The question now is which of 12 crystals of space group R3m has a band gap of 1.9 eV, to within 0.1 eV. I calculate the band gap with HSE06 in VASP, one candidate at a time. The crystal structures had been relaxed beforehand with a different method, PBEsol. For every candidate the mean atomic mass is known in advance, as the following table shows.

```
candidate  mean atomic mass (u)
ZrTiGe2O6                  38.0
CsS3F                      49.6
Al4GaSb5                   78.6
Si3GeO8                    23.7
Mg2SeS                     39.9
Ga3InP4                    56.0
GaInO3                     46.5
CsRb7O4                    66.3
YScIn2N4                   52.4
GaInSbAs                   95.3
Mg2SbCl                    51.5
BaTi2PbO6                  53.6
```

Within crystals of space group R3m, earlier results point to a trend: the mean atomic mass and the band gap mostly move in opposite directions. I choose the next candidate with this in mind.

To begin, I calculate Si3GeO8 and obtain a band gap of 6.6 eV. Since the value lies above the target, I choose a crystal with a higher mean atomic mass. This is Al4GaSb5 (78.6 u), which gives 1.4 eV. From a linear estimate based on the last two results, the target should lie near a mean atomic mass of 73.3 u. The closest remaining candidate is CsRb7O4 (66.3 u). It gives 1.6 eV. A linear estimate from the last two runs gives a mean atomic mass of about 47.9 u. The closest candidate still available is GaInO3, at 46.5 u, and it comes out at 1.9 eV. That is within the tolerance, so this is the crystal I was looking for.